### Searching films that contain nitrogen for a wanted ionisation energy

This entry follows a search through 12 films that contain nitrogen for an ionisation energy of 5.064 eV, within 0.080 eV. Each candidate is calculated in turn with PBEsol, using GPAW. The table below lists the band gap of each candidate, as found in earlier calculations.

```
candidate        crystal structure                     film  band gap (eV)
Y4InN5(010)                   Immm                    7.3 Å           0.76
In5P3N2(100)                  Imm2                    5.8 Å           0.64
AlB2N3(100)                  I-4m2                    5.4 Å           1.93
B4PN3(010)                      Cm                    6.8 Å           2.00
AlIn5N6(10-10)                P31m                   10.4 Å           0.62
YIn2N3(010)                   Immm                    9.6 Å           0.46
NaNO2(110)                    Imm2                    8.9 Å           2.47
SrZnNF(100)                 P4/nmm                    7.3 Å           1.03
Ti2N2O(110)                 Cmc2_1                   15.4 Å           2.12
YN(001)                  rock salt                    4.9 Å           0.53
MgCd3Ge4N8(010)                  –  14 Å, Mg at the surface           1.10
In2AsN(110)                      –    9 Å, N at the surface           0.17
```

Since earlier results for films that contain nitrogen show a larger band gap mostly going with a higher ionisation energy, the search follows that pattern when choosing candidates.

The search begins with B4PN3(010), at 5.625 eV. The result is above the target, so the next candidate should have a smaller band gap. AlB2N3(100), with 1.93 eV, comes out at 5.634 eV. The rule of thumb fails for AlB2N3(100), whose result is further from the target. So the band gap alone isn't enough, and the search continues. Since that is too high, we pick MgCd3Ge4N8(010), whose band gap is smaller at 1.10 eV. Its result is 5.599 eV. Since that is too high, we pick In5P3N2(100), whose band gap is smaller at 0.64 eV. Its result is 5.061 eV. That fits, so the search stops with this crystal.